Using G0W0@PBE in ABINIT, we look for the pressure at which CsAu (CsCl type) reaches a band gap of 1.4 eV, allowing 0.1 eV either way. The crystal structures had been relaxed with PBEsol before these calculations. Runs can only be done at the following settings: 0, 2, 4 and 8 GPa.

The first run, at 8 GPa, gives 1.1 eV. With the first run at one end of the range and its value too low, the remaining choices all lie on one side. Running 4 GPa gives 1.4 eV. This is close enough to the target of 1.4 eV, which ends the search after two runs.